Which biaxial strain in the (010) plane brings the volume per atom of Sb4Te5Se (Cm) to a set value

At which biaxial strain in the (010) plane does Sb4Te5Se (Cm) have a volume per atom of 31.997 Å³, within 0.040 Å³? To find out, we run r2SCAN+D3(BJ) calculations in VASP 6.6.1 at several settings. Calculations are available only at -1, -0.5, 0, +0.5 and +1 %, so the answer has to be chosen from among these settings.

We begin at 0 % and obtain 31.790 Å³. As the value we have is too low, we use the fact that stretching a crystal usually gives it more volume to decide where to go next. This points to +1 %, for which the calculation gives 32.210 Å³. Drawing a straight line through the last two results, we expect the target near +0.49 %. We therefore run at +0.5 %, the closest available setting, and obtain 31.996 Å³. This meets the target of 31.997 Å³ within the tolerance, which ends the search.